The aim is to find the pressure that brings the lattice parameter c of Hf2WMoN4 (C2/m) to 5.0453 Å within 0.0010 Å. We calculate this with PBEsol in Quantum ESPRESSO. We compute this quantity only at 0, 1.5, 3 and 4.5 GPa.

The search begins at 3 GPa, which yields 5.0363 Å. Because pressure usually shortens the lattice parameters and the present value is too low, we choose 0 GPa as the next setting. It gives 5.0549 Å.

From a linear estimate, the target lies at about 1.5 GPa. The nearest setting we can use is 1.5 GPa, and it yields 5.0451 Å. With this value inside the tolerance around the target of 5.0453 Å, the search concludes.